Here the task is to find the biaxial strain in the (001) plane that brings the volume per atom of BaTiO3 (P4mm) to 14.23 Å³, with a tolerance of 0.03 Å³. The runs are done with RPBE in SIESTA. The runs I have available cover -3.6, -2.4, -1.2 and 0 % and nothing in between.

The first run, at -3.6 %, gives 14.52 Å³. My first run used a setting at one end of the range, and the value came out too high. That leaves settings on one side only, so I try -2.4 % next, which gives 14.25 Å³. That meets the target 14.23 Å³ within the tolerance, and I stop.